Which pressure brings Fe8Co7Ni (P4/mmm) to the wanted lattice parameter a

At which pressure does Fe8Co7Ni (P4/mmm) reach a lattice parameter a of 2.821 Å, within 0.002 Å? I worked this out with MACE-MPA-0 calculations in MACE. The setup allows runs at 0, 3, 6 and 9 GPa, but not at any other setting.

The first run, at 0 GPa, gave 2.860 Å. With the current value too high, and given that pressure usually shortens the lattice parameters, the sensible next step was 6 GPa. It produced 2.834 Å. From a linear estimate through the last two runs, the target should be at about 9.0 GPa. At 9 GPa, the nearest available setting, the result was 2.821 Å. This lands close enough to the target of 2.821 Å, and the search ended after three runs.